A search for a wanted formation energy among crystals that contain tantalum

Which of 14 crystals that contain tantalum has a formation energy of -2.76 eV/atom, within 0.10 eV/atom? Calculations in SevenNet with SevenNet-l3i5 answer this, one candidate after another.

Earlier calculations give the mean nearest-neighbour distance of each candidate. The table lists them.

| candidate | structure | mean nearest-neighbour distance (Å) |
|---|---|---|
| TaNbN2 | P4/mmm | 2.2156 |
| ScTaO4 | P-4m2 | 2.0232 |
| TaRe | Cmmm | 2.7465 |
| TaWC2 | P-3m1 | 2.2489 |
| Ta3CN2 | Cm | 2.2269 |
| HfTaW4 | F-43m | 2.8234 |
| Cs3Ta2NbO9 | P-3m1 | 2.2434 |
| CsLiTa2O6 | P4/mmm | 2.1874 |
| TaNbO4F2 | Pmmm | 1.9774 |
| LuYTa2O8 | P2 | 1.9878 |
| TaAlN2 | P-3m1 | 2.1021 |
| TaFeS4 | Cmmm | 2.2807 |
| K3Ta2NbO9 | P4/mmm | 2.1840 |
| Ti6TaWC8 | P2/m | 2.1731 |

Earlier results for crystals that contain tantalum show a pattern. Those with a larger mean nearest-neighbour distance mostly have a higher formation energy. This guides our choice among them. The first crystal tried is TaFeS4. The result is -0.55 eV/atom. The result is too high. The search moves to a smaller mean nearest-neighbour distance. The next candidate is TaNbO4F2, at 1.9774 Å. It yields -2.77 eV/atom. This crystal meets the target within the tolerance. No further candidates are needed.